# Matching the band gap of BaF2 (fluorite) to a target value through the pressure

Calculations with PBEsol in Quantum ESPRESSO are used to find the pressure at which BaF2 (fluorite) has a band gap of 6.975 eV, to within 0.030 eV. No settings other than 0, 4, 8 and 12 GPa were considered in the runs.

A first run at 8 GPa gives 7.148 eV.

This is too high, and the direction of the required change is not known from one run, so a second run is made at 4 GPa. It gives 6.971 eV.

This result lies within the tolerance, so no further runs are made.